Locating the share of Cl replaced by I at which Ca6As2Br3Cl3 (P-4m2) attains a prescribed formation energy

The question here is at which share of Cl replaced by I the formation energy of Ca6As2Br3Cl3 (P-4m2) reaches -1.7931 eV/atom, within 0.0100 eV/atom, and calculations with PBEsol in VASP 6.6.1 are used to answer it. At our disposal are runs at the settings 0, 33.3, 66.7 and 100 % and at no others, and it is within this set that the answer has to be found.

We begin at 0 %, where the calculation gives -1.9641 eV/atom.

The search began at an end of the available settings, where the result proved too low. With every remaining option on the opposite side, the natural next step was 66.7 %, and it produced -1.8001 eV/atom. The result falls within the tolerance of the target, and the search is complete after two runs.